Target: an effective electron mass of 0.225 mₑ, within 0.030 mₑ, among 11 crystals of two elements. Calculations run one candidate at a time, with SCAN in VASP.

Minimum direct gap of each candidate, from earlier calculations:

```
candidate,structure,minimum direct gap (eV)
ZrO2,I4_1/amd,4.70
SiO2,P6_222,6.43
AlAs,zinc blende,2.54
HfO2,Pca2_1,5.14
CaCl2,rutile,5.93
SnO2,rutile,1.66
GaP,zinc blende,2.18
MgCl2,rutile,5.59
GaN,zinc blende,2.03
BeS2,Cccm,1.49
SiO2,rutile,6.48
```

Earlier results for crystals of two elements show that those with a larger minimum direct gap mostly have a larger effective electron mass. This guides the choice.

A first calculation for AlAs gives 0.313 mₑ.

That is too high, so the next candidate should have a smaller minimum direct gap: GaP, with 2.18 eV, which gives 0.315 mₑ.

Contrary to the rule of thumb, GaP moved away from the target, so the minimum direct gap is not all that matters. The search continues. Since the value is too high, SnO2 is tried next for its smaller minimum direct gap of 1.66 eV. It gives 0.210 mₑ.

Close enough to 0.225 mₑ, so this crystal is the one looked for.